At what share of Se replaced by S does the lattice parameter c of Sc2TeSe2 (R3m) come to 9.93 Å, within 0.01 Å? Calculations with r2SCAN+rVV10 in the unnamed plane-wave code will settle this. We should keep in mind that runs can only be made at the following settings: 0, 25, 50, 75 and 100 %.

A first run at 25 % yields 9.85 Å. The result lies below the target, and one run alone does not tell us the direction. At 0 % we get 9.93 Å. That meets the tolerance, and we can stop after two runs.